Task: find the biaxial strain in the (100) plane at which the density of MgGeP2 (I-42d) reached 3.03 g/cm³, within 0.01 g/cm³. Calculations were run with r2SCAN in the unnamed code. We could run the calculations at -2, -1, 0, +1 and +2 %, and at no other settings.

The series began at 0 %, with a result of 2.99 g/cm³. The value so far was too low. Since stretching a crystal usually lowers its density, the next run used -1 %, on the side this pointed to, and gave 3.02 g/cm³. The result lay within the tolerance, so the search stopped there.